The target here is a volume per atom of 18.844 Å³ for Al4AsP3 (Amm2), accepted within 0.400 Å³. Runs at different values of the share of P replaced by N are calculated with PBE in SIESTA until one meets it. Only the settings 0, 33.3, 66.7 and 100 % can be computed.

The search starts at 66.7 %, where the result is 15.669 Å³. The result lies below the target. With only one run, the direction is not yet known, so the next run is placed at 33.3 %. It gives 18.623 Å³. That is close enough to the target of 18.844 Å³, and the search stops after two runs.